## Finding the pressure at which ScGe2SbTe5 (P3m1) attains a chosen band gap

The aim here is to find at which pressure the band gap of ScGe2SbTe5 (P3m1) comes to 0.22 eV, within 0.01 eV. I answer this with SCAN calculations in GPAW. All calculations start from structures that I relaxed previously with rev-vdW-DF2. Calculations can be carried out only at the following settings: 0, 0.5, 1 and 2 GPa.

I started the search at 0 GPa, which gave 0.36 eV. Starting from an extreme setting gave a value that was too high. With every remaining setting on one side, 1 GPa was tried next, and the result was 0.29 eV. A straight line through the last two runs reaches the target at about 2.00 GPa. The nearest available setting is 2 GPa, which gave 0.22 eV. With this value inside the tolerance, I stopped the search after three runs in total.